**Finding the strain along [100] under uniaxial stress that gives Ga2O3 (C2/m) a target minimum direct gap**

The task was to determine at which strain along [100] under uniaxial stress Ga2O3 (C2/m) has a minimum direct gap of 2.18 eV to within 0.01 eV. I answered it with PBEsol runs in VASP. Calculations can be carried out at 0, +1.2, +2.4 and +3.6 % and at no other setting.

At +2.4 %, the first result was 2.13 eV.

With the value too low and only one run done, I chose 0 % as a probe. It gave 2.23 eV.

The linear estimate from the two latest runs is +1.2 %. Taking the nearest setting, +1.2 %, I obtained 2.18 eV.

The result lies within the tolerance of the target, so no further runs are needed.